Which of 12 crystals that contain selenium has a minimum direct gap of 0.36 eV, within 0.06 eV? To answer this, the minimum direct gap is calculated for one candidate at a time with LDA (VWN) in FLEUR MaX-R8.1. Structural relaxation preceded the calculations and was carried out with r2SCAN. Known values of the mean atomic mass for all candidates appear in the table below.

```
candidate,mean atomic mass (u)
Mg2ZnCdSeS3 (Cm),50.2
CaCu2SiSeS3 (Cm),46.3
Ge2Sn2Te3Se (Cm),105.6
Be3HgSe2S2 (Pmm2),56.2
K2Se (antifluorite),52.4
ZnSe (zinc blende),72.2
BaSe3 (P-42_1m),93.6
SnPb2Te2Se (P-3m1),144.5
Pb6Te5Se (P2/m),163.3
Pb4Te2SeS (Pmm2),149.4
ZnCu2SiSeS3 (Cm),49.5
ZnSe (wurtzite),72.2
```

For crystals that contain selenium, earlier results indicate that the minimum direct gap is mostly smaller where the mean atomic mass is higher. This trend guides the choice. The search starts with CaCu2SiSeS3, whose minimum direct gap is found to be 1.64 eV. Too high a result leads to SnPb2Te2Se, a candidate with a higher mean atomic mass (144.5 u). The calculation gives 0.33 eV. The result matches the target of 0.36 eV within the tolerance, so this is the crystal that was looked for.